I want the pressure at which TiSiO4 (P2/c) has a volume per atom of 9.6 Å³, to within 0.1 Å³. To find it, I run PBEsol calculations in SIESTA 5.4.2. Only the following settings can be computed: 0, 4, 8 and 16 GPa.

A first run at 0 GPa yields 10.0 Å³.

With the value too high, I use the fact that pressure lowers the volume per atom and pick 4 GPa next. This gives 9.8 Å³.

From the last two points, a straight line gives roughly 8.0 GPa. The closest setting I can use is 8 GPa, and it gives 9.6 Å³.

That is within tolerance: 8 GPa gives 9.6 Å³. I made three runs to get here.